This section follows a search for the pressure at which the volume per atom of Ni8Si3Ge (Imm2) equals 10.721 Å³ within 0.020 Å³, using PBEsol in VASP. The calculations can only be run at the following settings: 0, 2, 4, 6 and 8 GPa.

At 0 GPa, the starting point, the result is 10.831 Å³. Our current result is too high. We know from physics that pressure lowers the volume per atom. This points to 2 GPa as the next setting, and the calculation gives 10.734 Å³. This result is close enough to the target of 10.721 Å³, and the search stops after two runs.